**Finding the strain along [110] under uniaxial stress that gives Ir (fcc) a chosen Fermi velocity**

The question is at which strain along [110] under uniaxial stress the Fermi velocity of Ir (fcc) reaches 8.20 ×10⁵ m/s, within 0.01 ×10⁵ m/s. We answer it with r2SCAN calculations in the unnamed code. The runs can only be carried out at the following settings: -0.8, 0, +0.8 and +1.6 %.

We start at 0 % and obtain 8.16 ×10⁵ m/s.
That is too low. With one run we cannot tell which way to go, so a second run is made at +0.8 %. It gives 8.10 ×10⁵ m/s.
The last two runs, joined by a straight line, point to roughly -0.53 %. At -0.8 %, the nearest setting available, the result is 8.20 ×10⁵ m/s.
With this, the target of 8.20 ×10⁵ m/s is met within the tolerance, and the search stops.